This part of the data set asks at which strain along [11-20] under uniaxial stress the density of Se (P3_221) reaches 5.30 g/cm³, within 0.01 g/cm³. The answer comes from calculations with PBE+D3(BJ) in Quantum ESPRESSO. The settings covered by the runs are -1.5, 0, +1.5 and +3 %. No other settings can be checked with this data.

The search starts at +1.5 %, where the result is 5.34 g/cm³. Because stretching a crystal usually lowers its density, a value that is too high tells us which side to search next. The next setting is +3 %, with a result of 5.30 g/cm³. This is within the tolerance, and the search ends after two runs.